Which of 10 crystals of space group P3m1 has an effective electron mass of 0.685 mₑ, within 0.030 mₑ? We calculate the effective electron mass for one candidate at a time with PBEsol in FLEUR. Earlier calculations give the minimum direct gap of each candidate, as listed below.

| candidate | minimum direct gap (eV) |
|---|---|
| LuYO3 | 4.29 |
| Ga3AlN4 | 2.30 |
| YAlN2 | 2.40 |
| Mg2HgSeS2 | 0.64 |
| ScAlGaN3 | 1.97 |
| CsHfTlF6 | 5.92 |
| MgZn3Se4 | 1.40 |
| ZrSi3C4 | 0.50 |
| YGaO3 | 1.41 |
| GaAl3N4 | 3.30 |

For crystals of space group P3m1, a larger minimum direct gap has mostly gone along with a larger effective electron mass in earlier results. That trend guides which candidate to try.

The search opens with CsHfTlF6, and its effective electron mass is 0.976 mₑ. With the result above the target, we try GaAl3N4, whose minimum direct gap of 3.30 eV is smaller. Its result is 0.272 mₑ. A linear estimate through the two most recent results gives a minimum direct gap of about 4.84 eV. Of the candidates still available, LuYO3 lies nearest at 4.29 eV, and its result is 0.784 mₑ. Where does this leave the search? Judging by the results and the rule used to choose candidates, the wanted minimum direct gap lies between 3.30 eV and 4.29 eV. None of the remaining candidates sits in that window, so the search ends after three runs. The best we found was 0.784 mₑ for LuYO3.